# Target shear modulus of PdAs2 (C2/c): determination of the required share of As replaced by P

The share of As replaced by P at which the shear modulus of PdAs2 (C2/c) reaches 50 GPa within 1 GPa is sought. It is determined by LDA calculations with the unnamed plane-wave code. The settings available for runs are limited to 0, 25, 50 and 75 %.

A first run is made at 75 %, giving 60 GPa.

With the end of the range already tried and found too high, the remaining settings all lay on one side. Of these, 50 % was chosen next. It gave 55 GPa.

The linear estimate based on the last two runs is 25 %. Taking the nearest available setting, 25 %, yields 50 GPa.

This result lies within the tolerance of the target value, so no further runs were made.

A complete list of the runs, in chronological order, is given below.

```
share replaced (%)	shear modulus (GPa)
75	60
50	55
25	50
```